Here we go through 12 films that contain gallium, calculating the ionisation energy of one at a time with HSE06 in VASP, until one reaches 5.325 eV within 0.070 eV. The structures used here come from an earlier relaxation with r2SCAN. Earlier calculations give the band gap for every candidate, as listed here.

```
candidate	crystal structure	film	band gap (eV)
AlGa2SbAs2(11-20)	P3m1	8.2 Å	1.5
Al4GaSb5(100)	Imm2	8.7 Å	1.4
Al3GaBiAs3(11-20)	R3m	10.3 Å	0.9
GaIn3Te2Se2(100)	C2	4.1 Å	2.1
Ga2BAs3(11-20)	P3m1	7.7 Å	1.4
SrGaSiH(11-20)	P3m1	8.3 Å	1.0
ScAl2GaO6(10-10)	P-3m1	8.2 Å	4.1
GaCuSe2(110)	I-42d	4.0 Å	3.1
Al3Ga2Sb5(100)	Imm2	4.4 Å	1.9
AlGaIn2P4(010)	Cm	10.0 Å	1.8
Al2Ga3Sb5(100)	Imm2	8.7 Å	1.3
Al5GaN6(10-10)	P31m	9.4 Å	4.1
```

The choice is guided by a trend seen in earlier results for films that contain gallium: a larger band gap mostly means a higher ionisation energy. For AlGaIn2P4(010), the first candidate, the ionisation energy is 5.803 eV. Since the value is too high, we move to SrGaSiH(11-20), which has a smaller band gap (1.0 eV). The result is 4.221 eV. Linear estimation from the last two results points to a band gap of about 1.6 eV. Next is AlGa2SbAs2(11-20), closest at 1.5 eV, giving 5.322 eV. This crystal meets the target of 5.325 eV, so the search stops after three runs.